The aim is to identify, among 12 crystals that contain germanium, one with a band gap of 3.924 eV within 0.200 eV. The candidates are calculated one after the other with G0W0@PBEsol in VASP 6.6.1. The structures used here had previously been relaxed with PBE.

The table below lists the known mean atomic mass of each candidate.

| candidate | structure | mean atomic mass (u) |
|---|---|---|
| Si11Ge | Cm | 31.80 |
| HfSi2GeN4O2 | P1 | 39.53 |
| SiGeN2O | P2_1 | 28.95 |
| Li2WGeO6 | R-3 | 36.63 |
| Hf2GeO6 | Immm | 58.40 |
| Zr2GeO6 | C222 | 39.01 |
| Mg2SiGeO6 | R3 | 24.53 |
| HfGeN2 | R-3m | 69.78 |
| Si6GeSn | R3m | 44.98 |
| GeO2 | rutile | 34.88 |
| Ti3GeO8 | P-4m2 | 28.69 |
| ZrGeO4 | Cmmm | 37.98 |

Earlier results for crystals that contain germanium show that those with a higher mean atomic mass mostly have a smaller band gap. This is used to guide the choice of candidates. The calculation is first performed for Hf2GeO6, yielding a band gap of 1.915 eV. A crystal with a lower mean atomic mass is needed because the last value is too low. The choice falls on Si6GeSn (mean atomic mass 44.98 u), which gives 0.512 eV. Against the expectation from the rule of thumb, the value for Si6GeSn lies further from the target. It follows that the mean atomic mass is not all that matters, and further candidates are examined. Since the value falls short of the target, a candidate with a lower mean atomic mass is chosen, namely Mg2SiGeO6 (24.53 u). The calculation yields 6.883 eV. A straight line through the last two points meets the target at a mean atomic mass of about 34.03 u. The candidate nearest to this among those left is GeO2 (34.88 u), which gives 3.095 eV. If the last two results are joined by a straight line, the target corresponds to a mean atomic mass of about 32.61 u. Among the remaining crystals, Si11Ge, at 31.80 u, lies nearest. It yields 1.033 eV. The result obtained for Si11Ge does not follow the expected trend and moves away from the target. Hence the mean atomic mass is not all that counts, and additional candidates are calculated. A crystal with a lower mean atomic mass is needed because the last value is too low. The choice falls on Ti3GeO8 (mean atomic mass 28.69 u), which gives 3.803 eV. This crystal is therefore the one that was sought, and the search ends.